For TiSiO4 (F-43m), we look for the pressure that brings the lattice parameter a to 7.8751 Å, within 0.0060 Å. Each setting is calculated with PBEsol, using Quantum ESPRESSO. The calculations are limited to 0, 1.5, 3 and 6 GPa, and no other settings are possible.

Starting at 6 GPa, the value comes out as 7.7822 Å. The value so far is too low. Since pressure usually shortens the lattice parameters, the next setting should lie on the side that corrects this, so the next run uses 3 GPa. It gives 7.8401 Å. A linear estimate through the two latest runs points to about 1.2 GPa. Taking the nearest setting, 1.5 GPa, we obtain 7.8714 Å. That is close enough to the target 7.8751 Å, and the search ends after three runs.

Below is the full list of runs, in the same order as they were made.

```
pressure (GPa),a (Å)
6,7.7822
3,7.8401
1.5,7.8714
```